**Dependence of the volume per atom of Cu3Se2 (P-42_1m) on biaxial strain in the (001) plane**

The aim was to find the biaxial strain in the (001) plane that brings the volume per atom of Cu3Se2 (P-42_1m) to 18.010 Å³, within 0.020 Å³. The calculations used PBE in the unnamed code. Only the settings -1, 0, +1 and +2 % can be computed.

The initial run at 0 % resulted in 17.857 Å³. So far the result is too low. It is known that stretching a crystal usually gives it more volume. The search therefore moves to +1 %. There the value is 18.001 Å³. This meets the tolerance. In total, the search required two runs.